This memo covers a search through 10 crystals that contain hydrogen for a band gap of 3.2 eV, with a tolerance of 0.2 eV. I run LDA calculations in GPAW 26.7.0 on one candidate at a time. The geometries come from an earlier relaxation with PBE+D3(BJ). The mean atomic mass of each candidate is known in advance, as listed here.

```
candidate        mean atomic mass (u)
Mg4H2O5 (P-3m1)                    16
PH4F (P6_3mc)                       9
LiH2N (P-42_1m)                     6
Na2SnH6O6 (R-3)                    18
H2O (I4_1/amd)                      6
ScAuH4 (Cmmm)                      41
LiH2N (I-4)                         6
AlAuH4 (Cmmm)                      38
CdH2O2 (P-3m1)                     29
Na2PH2Cl (Amm2)                    19
```

Earlier results for crystals that contain hydrogen show that those with a higher mean atomic mass mostly have a smaller band gap. This relation guides the choice among the candidates.

Starting with CdH2O2, I obtain a band gap of 1.5 eV.

The value lies below the target, which points to a lower mean atomic mass. The next candidate is Na2PH2Cl, with 19 u, and it yields 0.0 eV.

The rule of thumb fails for Na2PH2Cl, whose result is further from the target. I note that mean atomic mass is not decisive and go on. Since the result is below the target, I picked a crystal with a lower mean atomic mass: LiH2N (P-42_1m), at 6 u. It gives 3.8 eV.

The straight line through the last two results meets the target near a mean atomic mass of 8 u, so I ran PH4F, whose mean atomic mass of 9 u is the closest left. It gives 5.0 eV.

The result for PH4F moved away from the target, against the rule of thumb, so mean atomic mass is not the only factor. I continue the search. Since the result is above the target, I picked a crystal with a higher mean atomic mass: Na2SnH6O6, at 18 u. It gives 3.1 eV.

The result meets the target value 3.2 eV, so this is the crystal I was looking for.